# Finding the biaxial strain in the (100) plane at which AlAgS2 (I-42d) reaches a wanted minimum direct gap

This search targets a minimum direct gap of 2.568 eV (within 0.005 eV) for AlAgS2 (I-42d), varying the biaxial strain in the (100) plane. All runs use r2SCAN in VASP. Runs can be performed at -2, -1, 0, +1 and +2 %, but not at any intermediate setting.

Our first run is at 0 % and gives 2.518 eV.

The value is below the target. A second run at −1 % is needed to find the direction, and gives 2.545 eV.

The last two runs suggest, on a straight line, a setting of about −1.9 %. We use −2 % and get 2.571 eV.

That result meets the target of 2.568 eV within the tolerance, and we stop after three runs.